Problem: which of 9 crystals of space group P3m1 that contain antimony has a lattice parameter a of 4.4446 Å, within 0.0300 Å? The lattice parameter a is calculated for one candidate at a time with AM05 in VASP 6.6.1.

The table gives the known mean atomic mass of the candidates.

| candidate | mean atomic mass (u) |
|---|---|
| Al2GaSb2As | 73.7 |
| AlGaInSb3 | 96.1 |
| AgSbSe2 | 96.9 |
| Al2BSb2As | 63.9 |
| Al2InSb2As | 81.2 |
| In2SbAs | 106.6 |
| Ga2In4Sb3As3 | 99.1 |
| CdHgSbCl | 117.6 |
| Al2GaB3Sb6 | 73.9 |

Among crystals of space group P3m1 that contain antimony, earlier results show that the lattice parameter a is mostly larger where the mean atomic mass is higher. This rule guides the search.

1. A first calculation on CdHgSbCl returns 4.7379 Å.
2. To bring the value down, AgSbSe2 is calculated (mean atomic mass 96.9 u, lower): 4.6930 Å.
3. To bring the result down, the search picks a crystal with a lower mean atomic mass: Al2InSb2As (81.2 u). It gives 4.3364 Å.
4. Too low, then. Next is AlGaInSb3, whose mean atomic mass of 96.1 u is higher, and it yields 4.4414 Å.

That result matches the target of 4.4446 Å, and the search stops after four runs.